The question here is at which pressure the effective electron mass of GaAlN2 (P-4m2) reaches 0.288 mₑ, within 0.006 mₑ. We answer it with PBEsol calculations in VASP 6.6.1. The settings we can run are 0, 4, 8 and 16 GPa, and those are the only ones available to us.

At 16 GPa, our first calculation comes out at 0.370 mₑ. Starting at the edge of the available settings gave a value above what we want. Nothing lies past that edge, so the search can only continue inward, with 4 GPa. That run gives 0.267 mₑ. The linear estimate from the last two runs is about 6.4 GPa. We take 8 GPa, the nearest setting we have, which gives 0.286 mₑ. That is within the tolerance, and the search stops after three runs.